**Adjustment of the mean nearest-neighbour distance of Zn3Cd2SeS4 (R3m) by variation of pressure**

The aim is to find the pressure at which the mean nearest-neighbour distance of Zn3Cd2SeS4 (R3m) reaches 2.3709 Å, within 0.0007 Å. This is determined by calculations with WC in SIESTA. No settings other than 0, 0.5, 1 and 1.5 GPa are accessible in the calculations.

Starting at 0 GPa gave 2.3854 Å. As the result is too high and pressure usually brings the atoms closer together, the search was moved accordingly. With 0.5 GPa, 2.3805 Å was obtained. A linear estimate from the last two results places the target near 1.48 GPa. The closest available setting is 1.5 GPa, which gave 2.3710 Å. This lies within the tolerance, and the search was completed.

The sequence of runs is reproduced in the table that follows.

```
pressure (GPa)  mean nearest-neighbour distance (Å)
0                                            2.3854
0.5                                          2.3805
1.5                                          2.3710
```